## Locating the biaxial strain in the (100) plane at which LiSc2Ga2 (P4/mbm) attains a prescribed density

This section follows a search for the biaxial strain in the (100) plane that gives LiSc2Ga2 (P4/mbm) a density of 4.139 g/cm³, within 0.010 g/cm³, the density being calculated with PBE in VASP 6.6.1. At our disposal are runs at the settings -2.4, -1.2, 0, +1.2 and +2.4 % and at no others, and it is within this set that the answer has to be found.

Starting at 0 %, one obtains 4.032 g/cm³.
It is known that stretching a crystal usually lowers its density. With the current value too low, this fixes the side on which the search must continue, and the run with −1.2 % returned 4.085 g/cm³.
Drawing a straight line through the last two points, one expects the target near −2.4 %. The run at −2.4 %, the nearest setting to this, yields 4.140 g/cm³.
That is close enough to 4.139 g/cm³, so no further run is needed.